## Identification of a crystal of prescribed effective electron mass among crystals of space group P-3m1

An effective electron mass of 0.73 mₑ, to within 0.03 mₑ, is sought among 13 crystals of space group P-3m1. One candidate at a time is calculated with PBE in GPAW 26.7.0. The geometries used here had been relaxed with PBEsol. For each candidate, the band gap from earlier calculations is given in the table below.

```
candidate	band gap (eV)
CsRbSnF6	5.566
NaAgCl2	1.622
LuAlO3	3.183
Li2AuCl3	1.504
Rb2LiRhBr6	1.430
LaYO3	3.980
SrZn2P2	0.821
AlInCu2O4	0.725
LuYO3	4.131
CaBe2P2	0.716
Li5AgCl6	3.329
LuScO3	3.623
Ba3ZrPb2O9	1.097
```

For crystals of space group P-3m1, a larger effective electron mass has mostly been found together with a larger band gap in earlier results, and candidates are chosen on this basis.

1. The first candidate is LaYO3, and its effective electron mass comes out as 1.09 mₑ.
2. Too high a value calls for a smaller band gap, and NaAgCl2, with 1.622 eV, is calculated next, yielding 0.40 mₑ.
3. A straight line through the last two results puts the target at a band gap of about 2.750 eV. Of the remaining candidates, LuAlO3 comes nearest (3.183 eV) and gives 0.37 mₑ.
4. Contrary to the rule of thumb, the result for LuAlO3 moved away from the target. The band gap is therefore not a sufficient guide, and the search is continued. As the value lies below the target, LuScO3 is selected, having a larger band gap of 3.623 eV. It gives 1.18 mₑ.
5. A straight line through the last two results puts the target at a band gap of about 3.379 eV. Of the candidates left, Li5AgCl6 comes nearest, at 3.329 eV. It gives 0.73 mₑ.

This crystal is accordingly taken as the one that was looked for, and no further crystals are examined.